Which uniaxial strain along x gives MgO (rock salt) the wanted pressure

For MgO (rock salt), the uniaxial strain along x is varied until the pressure comes within 1 GPa of −7 GPa. All runs use PBEsol in the unnamed plane-wave code. Calculations can be run at -2.66, -0.69, +1.48 and +5.95 % and at no other settings.

First run: 1 GPa at −0.69 %.

The last result was too high. The choice of the next setting follows from the fact that stretching a crystal lowers the pressure in it. That setting is +1.48 %. It yields −2 GPa.

The next setting comes from a straight line through the last two runs, which gives about +5.1 %. The nearest available choice is +5.95 %. The run there gives −7 GPa.

This is within the tolerance of the target. The search ends.